## The thickness of a film with (110) faces at which FeCo (CsCl type) reaches the mean nearest-neighbour distance I was after

Using MACE-MPA-0 in MACE 0.3.16, I looked for the thickness of a film with (110) faces at which the mean nearest-neighbour distance of FeCo (CsCl type) equals 2.380 Å to within 0.003 Å. The settings available to me were limited to 4, 7.9, 11.9 and 15.8 Å.

I began with 7.9 Å, which gives 2.430 Å.

The value is above the target. With only one point I cannot yet tell the direction, so my second run is at 15.8 Å, giving 2.448 Å.

Since that went the wrong way, I switched to 4 Å on the other side, which gives 2.382 Å.

That is close enough to the target of 2.380 Å, so the search ends after three runs.

Laid out in one place, and in the order in which they were made, the runs look like this.

```
thickness (Å)  mean nearest-neighbour distance (Å)
7.9                                          2.430
15.8                                         2.448
4                                            2.382
```